**Search over biaxial strain in the (001) plane for a chosen mean nearest-neighbour distance of LuH2 (fluorite)**

This section searches for the biaxial strain in the (001) plane at which LuH2 (fluorite) has a mean nearest-neighbour distance of 2.1460 Å, within 0.0010 Å. The runs use r2SCAN in GPAW 26.7.0. No values are stored for settings other than -3, -2, -1 and 0 %.

The search opens with a run at 0 %, which gives 2.1609 Å. So far the result is too high, and stretching a crystal usually moves its atoms apart. This points to -2 % as the next setting. It gives 2.1455 Å. With the target of 2.1460 Å met within the tolerance, the search ends.